Maximum zone-centre phonon frequency without LO shift of GaSb (zinc blende) as a function of pressure

The aim was to find the pressure for which the maximum zone-centre phonon frequency without LO shift of GaSb (zinc blende) equals 232 cm⁻¹ within 1 cm⁻¹. All runs used PBEsol in VASP. Calculations are available only at the following settings: 0, 1, 2, 3 and 4 GPa.

The first setting, 0 GPa, gives a value of 220 cm⁻¹.

The first run used the extreme setting and returned a value that was too low. This left settings on a single side of it, of which 1 GPa was tried next. The result was 227 cm⁻¹.

From a linear estimate based on the last two runs, the target should be reached near 1.7 GPa. The run at 2 GPa, the nearest available setting, gives 232 cm⁻¹.

This agrees with the target of 232 cm⁻¹ within the tolerance, and the search ends after three runs.